## Crystals that contain hafnium: looking for a suitable mean nearest-neighbour distance

I looked for one of 15 crystals that contain hafnium with a mean nearest-neighbour distance of 2.006 Å within 0.030 Å, calculating the candidates one by one with r2SCAN in VASP.

For guidance, the table below gives the known mean atomic mass of each candidate.

| candidate | structure | mean atomic mass (u) |
|---|---|---|
| Zr2Hf3N5 | R-3m | 79 |
| MgHfAl2O6 | P4/mmm | 35 |
| Hf2TiGeO8 | Cm | 50 |
| Hf3TiO8 | C222 | 59 |
| HfCr2 | cubic Laves | 94 |
| HfNbMo2N4 | P4/mmm | 65 |
| Hf2Ir | I4/mcm | 183 |
| Hf2TiWC4 | C2/m | 80 |
| HfTa5N6 | P-6m2 | 97 |
| HfTaC | P3m1 | 124 |
| HfTi2VO8 | Cm | 38 |
| Hf3N4 | C2/m | 84 |
| KHfPBr2 | P-6m2 | 82 |
| Zr3Hf3Si2O16 | F222 | 47 |
| Sr3HfNb2O9 | P4/mmm | 51 |

Earlier results for crystals that contain hafnium show that those with a higher mean atomic mass mostly have a larger mean nearest-neighbour distance, and I used that to guide the choice. I started with Hf2TiGeO8, which came out at 1.895 Å. That is too low, so the next candidate had a higher mean atomic mass: HfNbMo2N4, at 65 u. It gave 2.175 Å. Going by a straight line through the last two results, the target should lie at a mean atomic mass near 56 u. I chose Hf3TiO8 (59 u), the closest of those not yet tried, and got 2.004 Å. So this is the crystal in question, and the search ended after three runs.